# Finding a crystal with a target estimated Vickers hardness among crystals that contain gallium

Here we search among 8 crystals that contain gallium for a crystal with an estimated Vickers hardness of 6.26 GPa, give or take 0.10 GPa. Each candidate is calculated separately with LDA in VASP 6.6.1.

Earlier calculations have already provided the volume per atom for every candidate, as shown in the table below.

| candidate | structure | volume per atom (Å³) |
|---|---|---|
| Ga3As2P | I-4m2 | 21.231 |
| Ga2In2SbAs3 | Amm2 | 26.172 |
| Ga4Sb3As | P-43m | 26.334 |
| GaIn3SbP3 | R3m | 25.452 |
| Ga2In2SbP3 | Cmm2 | 24.091 |
| GaSb | zinc blende | 27.767 |
| Ga4SbAs3 | P-43m | 23.487 |
| GaN | wurtzite | 11.091 |

Earlier work on crystals that contain gallium shows a trend that helps here, since a larger volume per atom tends to come with a lower estimated Vickers hardness. Following this trend, we can pick the next candidate more sensibly.

The first candidate is Ga4Sb3As, and the calculation gives an estimated Vickers hardness of 5.20 GPa. The result is too low. Following our rule, we turn to GaIn3SbP3, which has a smaller volume per atom of 25.452 Å³, and obtain 4.81 GPa. For GaIn3SbP3 the rule of thumb fails, since the value moved away from the target. We keep in mind that the volume per atom is not all that counts and continue. To bring the value up toward the target, we pick a crystal with a smaller volume per atom, namely Ga4SbAs3 with 23.487 Å³. It yields 6.22 GPa. With this result we have found the crystal we were after, and no further calculations are needed. In total, the search for 6.26 GPa took three runs.